# Biaxial strain in the (0001) plane as a means of setting the in-plane stress of NaCoO2 (R-3m)

The question addressed here is what biaxial strain in the (0001) plane gives NaCoO2 (R-3m) an in-plane stress of -3.96 GPa, within 0.80 GPa. It is answered by a sequence of AM05+U calculations in VASP 6.6.1. Calculations are available only at the following settings: -2, -1, +1 and +2 %.

At +1 %, the initial calculation yields 3.64 GPa. So far the result is too high. It is known that more stretching needs more tensile stress. The search therefore moves to -1 %, which yields -3.87 GPa. This is close enough to the target of -3.96 GPa to satisfy the tolerance. The search therefore ends, having required two runs.